One candidate at a time, WC+SOC calculations in Elk give the density of states near the Fermi level of 9 crystals that contain platinum, with the aim of reaching 0.68 states/eV per atom within 0.02 states/eV per atom. The calculations start from structures that had been relaxed beforehand with PBEsol.

The table below gives the known mean atomic mass of each candidate.

```
candidate     structure  mean atomic mass (u)
GaPt3        Cu3Au type                 163.7
MnPtSb     half-Heusler                 123.9
LiMgPtSn          F-43m                  86.3
LiInPtSn          F-43m                 108.9
InPt3        Cu3Au type                 175.0
ZnPt3        Cu3Au type                 162.7
LiCdPtSn          F-43m                 108.3
Al2Pt      antifluorite                  83.0
LiAlPtSn          F-43m                  86.9
```

For crystals that contain platinum, earlier results indicate that the mean atomic mass and the density of states near the Fermi level tend to rise together: a higher mean atomic mass mostly means a higher density of states near the Fermi level. The choice of candidates follows this.

For the first candidate, GaPt3, the calculated density of states near the Fermi level is 0.58 states/eV per atom.

This is too low, so a crystal with a higher mean atomic mass is next: InPt3, whose mean atomic mass is 175.0 u. It gives 0.69 states/eV per atom.

With a value of 0.69 states/eV per atom, InPt3 meets the target of 0.68 states/eV per atom, after two runs in total.